We have 9 crystals that contain aluminium and want one with an effective hole mass of 0.67 mₑ, allowing 0.02 mₑ. Calculations with WC in Elk are made for one candidate at a time. We did not relax the structures with the same method: that step had already been done with PBEsol.

Earlier calculations give the following values of minimum direct gap for the candidates.

| candidate | minimum direct gap (eV) |
|---|---|
| AlGa2AsP2 (P3m1) | 1.4 |
| AlInAsP (Pmm2) | 1.0 |
| ScAlGaN3 (P3m1) | 2.0 |
| Al2AsP (P3m1) | 1.9 |
| Al3AsP2 (P3m1) | 2.4 |
| AlAs (zinc blende) | 1.9 |
| YAlN2 (R-3m) | 2.0 |
| AlBAs2 (P-4m2) | 0.6 |
| AlB3N4 (P-43m) | 3.5 |

We let earlier results for crystals that contain aluminium guide the choice. In those, a larger minimum direct gap mostly came with a larger effective hole mass. The first candidate is Al3AsP2, and its effective hole mass comes out as 0.31 mₑ. Since we are below the target, we choose a crystal with a larger minimum direct gap. AlB3N4, at 3.5 eV, gives 0.66 mₑ. That is close enough to the target of 0.67 mₑ, so this crystal is our answer.